Screening of films with (001) faces for ionisation energy

Calculations with LDA in GPAW are used to search 13 films with (001) faces for an ionisation energy of 6.6 eV, within 0.2 eV. One candidate is calculated at a time. The calculations were performed on structures that had been relaxed beforehand with r2SCAN.

Values of the band gap from earlier calculations are available for all candidates and are tabulated below.

| candidate | crystal structure | film | band gap (eV) |
|---|---|---|---|
| CdSb(001) | Pbca | 8.5 Å | 0.75 |
| HfO2(001) | rutile | 8.0 Å | 3.15 |
| KSbS2(001) | C2/c | 14.6 Å | 1.25 |
| CsClO4(001) | F-43m | 16.2 Å | 5.38 |
| AlN(001) | rock salt | 10.1 Å | 3.46 |
| Cs2Se(001) | Pnma | 10.7 Å | 1.51 |
| Al4GeO8(001) | C2/m | 7.6 Å | 1.86 |
| GaAs(001) | Pa-3 | 3.5 Å | 1.66 |
| BaO(001) | rock salt | 11.0 Å | 2.13 |
| Pb2TeSe(001) | C2/m | 21.8 Å | 0.50 |
| Ta2O5(001) | C2/c | 13.4 Å | 2.71 |
| AgCl(001) | rock salt | 16.3 Å | 0.72 |
| MgSiO3(001) | C2/c | 7.4 Å | 3.13 |

Earlier results for films with (001) faces show that those with a larger band gap mostly have a higher ionisation energy. This guides the choice of the next candidate.

A first calculation, for Cs2Se(001), gives 3.0 eV. Since the result falls short of the target, the next candidate should have a larger band gap. This is CsClO4(001) (5.38 eV), which gives 7.3 eV. To lower the result, the next crystal has a smaller band gap: AlN(001), at 3.46 eV. Its calculation gives 5.1 eV. After three runs, no untried candidate lies within the expected range of band gap, which runs from 3.46 eV to 5.38 eV. The nearest value recorded was 7.3 eV, for CsClO4(001). The search therefore ends here without a result.